The task is to find, among 9 crystals that contain lithium, a crystal with a volume per atom of 11.0 Å³ within 0.7 Å³. We use PBE in VASP 6.6.1 and treat the candidates one by one.

For every candidate the mean atomic mass is already known. The table gives it.

| candidate | mean atomic mass (u) |
|---|---|
| LiTmH4 (R-3m) | 29.98 |
| LiSb2 (P6/mmm) | 83.49 |
| LiCl (Pm) | 21.20 |
| LiBe2 (P-6m2) | 8.32 |
| LiSi2N2 (I4/mmm) | 18.22 |
| LiBeAl (P3m1) | 14.31 |
| LiH5 (P-6m2) | 2.00 |
| LiRu2 (P6/mmm) | 69.69 |
| KLi (Fd-3m) | 23.02 |

Among crystals that contain lithium, a higher mean atomic mass mostly goes with a larger volume per atom, as earlier results show. The search uses this relation to choose its candidates.

For LiCl, our first candidate, the calculation yields 17.1 Å³.

This result is too high, so we turn to a crystal with a lower mean atomic mass: LiBe2, whose mean atomic mass is 8.32 u. It gives 9.4 Å³.

From a linear estimate through the last two points, the target requires a mean atomic mass near 11.00 u. The nearest remaining candidate is LiBeAl, at 14.31 u, which gives 13.6 Å³.

After three runs, the search ends without a match. The results so far, together with the rule that guides the search, place the wanted crystal at a mean atomic mass between 8.32 u and 14.31 u, but none of the untried candidates falls in that range. The closest result belongs to LiBe2, at 9.4 Å³.